The aim is to find, among 13 crystals of space group C2/m, one with a formation energy of -1.2752 eV/atom to within 0.1000 eV/atom. Each candidate was calculated in turn with PBEsol in the unnamed code.

The mean nearest-neighbour distance of each candidate is already known from earlier calculations:

```
candidate    mean nearest-neighbour distance (Å)
Ca2Ti3O8                                   1.979
FeNi                                       2.463
Al5Ni                                      2.698
LuGaO3                                     1.909
Zr4VCr2N7                                  2.134
Ce3SnO8                                    2.258
AlInIr4B4                                  2.243
Sn5PbTe6                                   3.136
RuGe                                       2.501
Y2Si2O7                                    1.744
Ba2Nb2O7                                   1.986
LaGaO3                                     2.009
MgSn2Pb3Te6                                3.093
```

Earlier results for crystals of space group C2/m suggest that the formation energy is mostly higher where the mean nearest-neighbour distance is larger, and the search uses this as a guide.

The first candidate is LaGaO3, with a formation energy of -2.6754 eV/atom. That is too low, so next is a crystal with a larger mean nearest-neighbour distance: FeNi, at 2.463 Å. It gives 0.0060 eV/atom. A linear estimate from the last two points suggests a mean nearest-neighbour distance near 2.246 Å. The closest remaining candidate is AlInIr4B4, at 2.243 Å, giving -0.3054 eV/atom. Too high. A smaller mean nearest-neighbour distance should help, so Zr4VCr2N7 (2.134 Å) comes next, giving -1.3303 eV/atom. This crystal matches the target of -1.2752 eV/atom, and the search stops.